We want the pressure that brings the mean nearest-neighbour distance of Hf3SnO8 (P-43m) to 2.0323 Å, give or take 0.0009 Å. Calculations with LDA, run in VASP 6.6.1, are used to find it. Runs can only be done at 0, 2.5, 5 and 10 GPa. Nothing in between is available.

We begin at 0 GPa, which gives 2.0414 Å.
2.5 GPa was chosen next because pressure usually brings the atoms closer together and the last value was too high. It comes out at 2.0367 Å.
The last two runs, joined by a straight line, point to roughly 4.8 GPa. Running at 5 GPa, the nearest available, gives 2.0322 Å.
That is within the tolerance of the target, so the search stops here after three runs.

For the record, every run described above, oldest first:

| pressure (GPa) | mean nearest-neighbour distance (Å) |
|---|---|
| 0 | 2.0414 |
| 2.5 | 2.0367 |
| 5 | 2.0322 |